The task: find one of 9 crystals that contain lanthanum whose minimum direct gap is 2.741 eV, within 0.100 eV. We calculate candidates one by one with PBE+D3(BJ) in CP2K 2026.2. The crystal structures come from an earlier relaxation with PBEsol. We already know the mean atomic mass for each candidate:

| candidate | mean atomic mass (u) |
|---|---|
| LaZnAgAs2 (P3m1) | 92.4 |
| NaLaS2 (R-3m) | 56.5 |
| KLaC2O6 (Pmn2_1) | 29.8 |
| LaAlO3 (cubic perovskite) | 42.8 |
| La2SeO2 (P-3m1) | 77.8 |
| KLaSn2O6 (P4/mmm) | 51.1 |
| NaLaS2 (I4_1/amd) | 56.5 |
| La2O3 (P-3m1) | 65.2 |
| LaTeF (P4/nmm) | 95.2 |

Earlier results for crystals that contain lanthanum show that those with a higher mean atomic mass mostly have a smaller minimum direct gap. We use this to guide the choice.

First we calculate LaAlO3. We get 3.499 eV.

Above the target. Next comes NaLaS2 (R-3m), with a higher mean atomic mass of 56.5 u. It gives 2.884 eV.

This is too high. So we pick a crystal with a higher mean atomic mass: La2O3, with 65.2 u. It gives 3.953 eV.

Against expectation, La2O3 takes us further from the target. Other factors besides the mean atomic mass matter. We keep searching. We need a lower value, so we move to a higher mean atomic mass. La2SeO2 has 77.8 u and gives 2.805 eV.

This crystal meets the target. No further calculation is needed.